Candidates are calculated one after another until one has an elastic constant C12 of 17.85 GPa, within 1.00 GPa. The pool holds 11 crystals of space group R-3m that contain tellurium. The method is PET-OMAD-S in UPET. The following table shows the mean nearest-neighbour distance for each candidate. The values come from earlier calculations.

```
candidate   mean nearest-neighbour distance (Å)
LiBiTe2                                  3.0185
Zn2TeSe                                  2.6974
Ge4TeS3                                  2.7156
CdPb3Te4                                 3.1433
YTlTe2                                   3.1417
TlBiTe2                                  3.1837
Cd4TeS3                                  2.7383
RbLuTe2                                  3.1746
Ge2TeS                                   2.7665
Sn2TeS                                   2.9554
Mg8TeSe4S3                               2.6815
```

Among crystals of space group R-3m that contain tellurium, a larger mean nearest-neighbour distance mostly goes with a lower elastic constant C12. This rule comes from earlier results. It is used to pick the next candidate.

The calculation for Ge4TeS3 comes first. Its elastic constant C12 is 34.06 GPa. This is above the target. The next candidate should have a larger mean nearest-neighbour distance. The choice is LiBiTe2 (3.0185 Å), which gives 19.85 GPa. The target is lower. Hence YTlTe2 is tried, whose mean nearest-neighbour distance is larger at 3.1417 Å. Its value is 17.93 GPa. This crystal is the one that was looked for.